## Setting the biaxial strain in the (0001) plane so that Cd2SeS (P3m1) has the required density

Problem: at which biaxial strain in the (0001) plane does the density of Cd2SeS (P3m1) reach 5.440 g/cm³, to within 0.010 g/cm³? This is answered by calculations with PBEsol in VASP. Only -4.5, -3, -1.5 and 0 % may be used as settings for the runs.

Starting at 0 %, the calculation gives 5.265 g/cm³. At present the value is too low. It is known that stretching a crystal usually lowers its density, so the search moves to -3 %. This gives 5.444 g/cm³. This is within the tolerance of the target, so the search ends here. Interpolation between the runs puts the exact value of 5.440 g/cm³ at about -2.93 %.